### Dependence of the volume per atom of Co2Ni2SiGe3 (Pm) on biaxial strain in the (001) plane

Target: a volume per atom of 12.72 Å³ for Co2Ni2SiGe3 (Pm), to within 0.01 Å³. Variable: biaxial strain in the (001) plane. Calculations: PBEsol, GPAW 26.7.0. Calculations are available only at -0.8, 0, +0.8 and +1.6 %.

Starting at +1.6 %, the value obtained is 12.81 Å³. It is known that stretching a crystal usually gives it more volume. As the value so far is too high, the search continued with +0.8 %. The result was 12.72 Å³. This is within the tolerance of the target, and the search ends.